## Targeting a specified band gap in CsCl (CsCl type) through control of biaxial strain in the (110) plane

The question addressed is which biaxial strain in the (110) plane brings the band gap of CsCl (CsCl type) to 4.797 eV, within 0.009 eV. Answers are obtained from PBEsol calculations carried out in Elk. Structural relaxation was carried out beforehand with a different method, PBE. Within this study, a crystal can be evaluated at -0.75, 0, +0.75 and +1.5 % only.

The search begins at +0.75 %, where the result is 4.772 eV.

As the result falls short of the target and its dependence on the setting is not yet known, a second point is taken at +1.5 %, which gives 4.727 eV.

According to a linear estimate based on the last two runs, the target should be met at about +0.33 %. At 0 %, the nearest setting that can be used, the result is 4.816 eV.

The search ends without a setting that satisfies the tolerance. Between the neighbouring settings 0 % and +0.75 % the result passes the target of 4.797 eV, but neither is close enough. The best available is 0 %, at 4.816 eV. Linear interpolation places the target at about +0.32 %.